Memo: biaxial strain in the (0001) plane needed to reach a target mean nearest-neighbour distance for GeSnO4 (P-3m1)

This memo reports a search for the biaxial strain in the (0001) plane at which GeSnO4 (P-3m1) has a mean nearest-neighbour distance of 2.0807 Å, to within 0.0020 Å. All runs use rVV10 in VASP. Runs are available only at -2, -1, 0, +1 and +2 %.

Run 1 was made at 0 % and gave 2.0596 Å. Current result: too low. It is known that stretching a crystal usually moves its atoms apart. That points to +2 %, which gives 2.0794 Å. That is within tolerance of the target, so the search stops here.